The task is to find, among 15 crystals of three elements, one whose band gap is 1.81 eV within 0.10 eV. The band gap comes from LAK calculations in VASP, run for one candidate at a time. Before these calculations, the structures had been relaxed with PBE.

The table below gives the known mean atomic mass of each candidate.

| candidate | structure | mean atomic mass (u) |
|---|---|---|
| LuScP2 | P4/mmm | 70 |
| Al5Sb3As2 | I-4m2 | 65 |
| Sc3GaN4 | P-6m2 | 33 |
| Na2SeO4 | Fddd | 27 |
| Ga2SbAs | R3m | 84 |
| In4As3P | Pmm2 | 89 |
| Si4Sn3C | Pm | 60 |
| CuSbTe2 | R3m | 110 |
| La3Re2O10 | C2/m | 63 |
| Ga2SbAs | P-4m2 | 84 |
| ReWO6 | P4/mmm | 58 |
| BaZrO2 | R3m | 65 |
| GeSnO4 | I4_1/a | 43 |
| Al3B5N8 | C2 | 15 |
| TaVN2 | P3m1 | 65 |

Earlier results for crystals of three elements show that those with a higher mean atomic mass mostly have a smaller band gap. That guides the choice of the next candidate.

The search begins with BaZrO2, which gives 0.28 eV.

The result is below the target, so I moved to a crystal with a lower mean atomic mass, namely Sc3GaN4 at 33 u. It gives 1.90 eV.

With this result inside the tolerance, the search is complete after two runs.